Starting from 10 crystals that contain zinc, candidates were calculated one by one with PBEsol in VASP 6.6.1 to find one with an effective electron mass of 0.205 mₑ, within 0.030 mₑ.

Earlier calculations had already given the band gap for every candidate, as shown in the following table.

| candidate | band gap (eV) |
|---|---|
| ZnCdSe4 (P2_1/c) | 0.59 |
| ZnBe2H6 (C222) | 4.91 |
| K4ZnCd3O6 (P1) | 0.76 |
| MgZnFeH6 (F-43m) | 1.92 |
| MgZn2TeS2 (P3m1) | 0.46 |
| Zn2CdHgTe4 (Cm) | 0.39 |
| Zn3Al2S6 (R3) | 2.59 |
| ZnCd3Te2Se2 (Cmm2) | 0.48 |
| ScZn2Al3O8 (R-3m) | 3.55 |
| Zn6WMoN8 (Pm) | 2.22 |

In earlier results for crystals that contain zinc, those with a larger band gap mostly also had a larger effective electron mass, and this trend guided the search.

The search started from ZnCd3Te2Se2, which gave 0.053 mₑ. The value fell short of the target, so the search moved to a larger band gap, taking K4ZnCd3O6 (0.76 eV). It gave 0.196 mₑ. This crystal met the target of 0.205 mₑ and was therefore the one sought.